Setting the distance to the site's neighbours of ZrN (rock salt) through the share of N replaced by B

Goal: the share of N replaced by B at which ZrN (rock salt) has a distance to the site's neighbours of 2.276 Å, within 0.002 Å. Calculations with PBEsol in VASP 6.6.1. Settings other than 0, 6.25, 12.5 and 25 % cannot be run.

Start at 12.5 %, giving 2.306 Å. Too high, and the direction is not yet known, so a second run at 6.25 %: 2.296 Å. Moving further the same way, to 0 %: 2.277 Å. This is within tolerance, and the search ends after three runs.